### Finding the right pressure for a chosen lattice parameter c in FeRuBi2O6 (C2/m)

We look for the pressure that gives FeRuBi2O6 (C2/m) a lattice parameter c of 7.9983 Å, within 0.0050 Å. Each run is a PET-OMat-S calculation in UPET 0.3.1. Runs were possible at a fixed set of settings only. These were 0, 1.5, 3 and 4.5 GPa.

At 4.5 GPa, the calculation gives 7.9316 Å. The search tries 1.5 GPa next and gets 7.9860 Å. The reason for this choice is simple. The value was too low, and pressure usually shortens the lattice parameters. The value moved toward the target but stopped short. The next run, at 0 GPa, gives 8.0132 Å. The best the search can offer is 1.5 GPa, with 7.9860 Å. It is not within the tolerance. The target of 7.9983 Å lies between the results for the neighbouring settings 0 GPa and 1.5 GPa. On a straight line between those results, it would be reached at about 0.8 GPa.